At which biaxial strain in the (001) plane does the volume per atom of Al2O3 (C2/m) come to 10.017 Å³, to within 0.050 Å³? Calculations with PET-OMat-S in UPET 0.3.1 are used to find out. Only the settings 0, +1.5, +3 and +4.5 % can be run.

The first run, at 0 %, gives 9.649 Å³. Given that the present value is too low and that stretching a crystal usually gives it more volume, the appropriate next setting is +1.5 %. It gives 9.876 Å³. The linear estimate is +2.4 %. The next run is therefore at +3 %, and it gives 10.110 Å³. The target of 10.017 Å³ falls between the results for +1.5 % and +3 %, which are neighbouring settings, but neither result is within the tolerance. No available setting meets the target. The nearest result is 10.110 Å³, from +3 %. A straight line between the two results gives 10.017 Å³ at about +2.4 %.

A complete list of the runs, in order of execution, follows.

```
strain (%)  volume per atom (Å³)
0                          9.649
1.5                        9.876
3                         10.110
```